We run SIESTA 5.4.2 with PBE+D3 at several values of the biaxial strain in the (0001) plane until the minimum direct gap of Sb2TeSeS (R3m) lies within 0.01 eV of 0.42 eV. The setup permits runs at -0.75, 0, +0.75 and +1.5 %. No intermediate or further settings enter the calculation.

Starting at 0 %, we find 0.51 eV. This is too high, and one run does not show which way to go, so we make a second run at +1.5 %. It gives 0.42 eV. That meets the tolerance, so no further run is needed.